This work finds, by PBE calculations with GPAW, the number of layers for which the band gap of MoSe2 (P6_3/mmc) equals 1.01 eV to within 0.03 eV. Crystal structures were relaxed beforehand with rev-vdW-DF2. We considered exclusively the values 1, 2, 3 and 4 layers.

Initially, at 4 layers, the value is 0.95 eV. Here the first setting, taken from one end of the range, gave too low a result. Consequently, the search moves to 2 layers, which gives 1.18 eV. The results at 2 layers and 4 layers bracket the target. At 3 layers, between them, the value is 1.02 eV. Since this matches the target of 1.01 eV within the tolerance, no further runs are needed.

For reference, each run is given below in chronological order.

```
layers  band gap (eV)
4                0.95
2                1.18
3                1.02
```